We calculate the density of ZrTa2C3 (P-3m1) with PBEsol in SIESTA at several values of the strain along [0001] under uniaxial stress, and stop when it reaches 11.738 g/cm³ within 0.007 g/cm³. At present the workflow accepts just the settings 0, +0.8, +1.6 and +2.4 %.

At 0 %, the first calculation yields 11.786 g/cm³.

The last run leaves the value too high. It is known that stretching a crystal usually lowers its density. Accordingly, the next run takes +1.6 %, giving 11.696 g/cm³.

A linear estimate from the last two runs puts the target near +0.85 %. We run the nearest available setting, +0.8 %, and get 11.742 g/cm³.

The result matches 11.738 g/cm³ within the tolerance, and the search stops after three runs.